**Locating a target minimum direct gap among crystals of space group R3**

The task is to pick, from 9 crystals of space group R3, a crystal with a minimum direct gap of 3.66 eV within 0.10 eV. We calculate the minimum direct gap with LDA in GPAW, one candidate at a time. The geometries used here come from an earlier relaxation with r2SCAN. The following table gives the known mean atomic mass for every candidate.

```
candidate   mean atomic mass (u)
Lu3GaO6                       69
Al3InO6                       29
AlGa2InO6                     38
Sc2GaInSe6                    75
Sc2GaInO6                     37
Sc2GaInS6                     47
Zn2SiSnO6                     37
LuAl3O6                       35
LuAlGa2Se6                    82
```

The choice is guided by a trend seen in earlier results for crystals of space group R3: a higher mean atomic mass mostly comes with a smaller minimum direct gap.

We begin with Sc2GaInSe6, which gives 0.91 eV.

The result is too low. Following the rule of thumb, we pick AlGa2InO6, which has a lower mean atomic mass of 38 u, and obtain 2.85 eV.

That falls short, so a crystal with a lower mean atomic mass is next. For Al3InO6, with a mean atomic mass of 29 u, we find 3.75 eV.

That settles the search: this crystal is the one that was looked for.